At which pressure does the density of NaLi2TiCuSe4 (P-42m) come to 3.62 g/cm³, within 0.02 g/cm³? We answer this with PBE runs in VASP 6.6.1. The setup allows runs at 0, 1, 2 and 4 GPa and at no other settings.

Starting point 0 GPa. Result: 3.39 g/cm³.

The current value is too low. Because pressure raises the density, the search continues with 1 GPa and gets 3.51 g/cm³.

The linear estimate from the last two runs points to 1.9 GPa. We run at 2 GPa, the closest setting we have, and get 3.62 g/cm³.

The result falls within the tolerance, and the search ends.